Search among crystals that contain antimony for a crystal with the wanted effective electron mass

Candidates come from a set of 11 crystals that contain antimony, and PW91 calculations in SIESTA 5.4.2 give the effective electron mass of each in turn until one reaches 1.056 mₑ, within 0.040 mₑ.

Earlier calculations give the band gap of each candidate, as listed below.

\begin{tabular}{lr}
\hline
candidate & band gap (eV) \\
\hline
Ga4SbAsP2 (I-4) & 0.491 \\
Al3Sb2As (I-4m2) & 0.933 \\
ScGaSb2 (P3m1) & 0.385 \\
LiCr4SbO8 (I-4m2) & 1.039 \\
ScAlSb2O6 (C2/m) & 1.166 \\
Y2TaSbO8 (P2) & 2.739 \\
B7Sb4P3 (R3m) & 0.417 \\
CsSbF6 (R-3) & 4.424 \\
Al2GaSb2As (Pm) & 0.337 \\
YSbO4 (P2/c) & 1.741 \\
Al7Sb4P3 (R3m) & 0.380 \\
\hline
\end{tabular}

Earlier results for crystals that contain antimony show that those with a larger band gap mostly have a larger effective electron mass. This guides the choice of the next candidate.

A calculation on B7Sb4P3 opens the search and returns 0.375 mₑ.

Since the value is too low, the next choice is Y2TaSbO8, with a larger band gap of 2.739 eV. The calculation returns 1.048 mₑ.

With this result, the crystal matches the target, and the search finishes.